Here the target is a density of states near the Fermi level of 0.536 states/eV per atom for YTaW4 (F-43m), within 0.007 states/eV per atom, and the quantity we vary is the share of W replaced by Mo. Calculations are done with PBEsol in VASP 6.6.1. Keep in mind that calculations are available only at 0, 25, 50, 75 and 100 %, so the answer has to be one of these settings.

A first run at 0 % gives 0.470 states/eV per atom. A value that is too low at an extreme setting leaves only one direction open. Accordingly, 50 % was examined next, and it gave 0.539 states/eV per atom. This is within the tolerance, so the search stops here.